### Screening crystals of three elements for a target minimum optical phonon frequency

This search covers 12 crystals of three elements. It seeks a minimum optical phonon frequency of 105.77 cm⁻¹ (tolerance 5.00 cm⁻¹) and calculates it with LDA in CP2K 2026.2 for one candidate at a time. For each candidate, the bulk modulus from earlier calculations is as follows.

<table>
<tr><th>candidate</th><th>structure</th><th>bulk modulus (GPa)</th></tr>
<tr><td>Cd2AsCl</td><td>P3m1</td><td>37</td></tr>
<tr><td>GaInS3</td><td>R32</td><td>92</td></tr>
<tr><td>Si4Ge5Sn</td><td>I-4</td><td>79</td></tr>
<tr><td>Ga2SeS</td><td>P-6m2</td><td>35</td></tr>
<tr><td>GaInN2</td><td>P3m1</td><td>163</td></tr>
<tr><td>GaIn3Se4</td><td>P3m1</td><td>29</td></tr>
<tr><td>Pb2SeS</td><td>Pmmn</td><td>63</td></tr>
<tr><td>Cr3AlN</td><td>Pm-3m</td><td>279</td></tr>
<tr><td>Sc2Te2Se</td><td>R-3m</td><td>36</td></tr>
<tr><td>ScAl3N4</td><td>Pm-3m</td><td>250</td></tr>
<tr><td>Zn4Te3Se</td><td>P4mm</td><td>25</td></tr>
<tr><td>Cd2AsI</td><td>P3m1</td><td>32</td></tr>
</table>

Among crystals of three elements, a higher bulk modulus has mostly gone with a higher minimum optical phonon frequency in earlier results, and the choice follows this.

Calculated first, ScAl3N4 has a minimum optical phonon frequency of 259.79 cm⁻¹. Above the target. A lower bulk modulus is tried with Pb2SeS (63 GPa), which gives 12.70 cm⁻¹. A linear estimate gives a bulk modulus of about 133 GPa. The closest remaining candidate is GaInN2, at 163 GPa, with 105.90 cm⁻¹. The match to 105.77 cm⁻¹ identifies this crystal as the one sought. Three runs were made in all.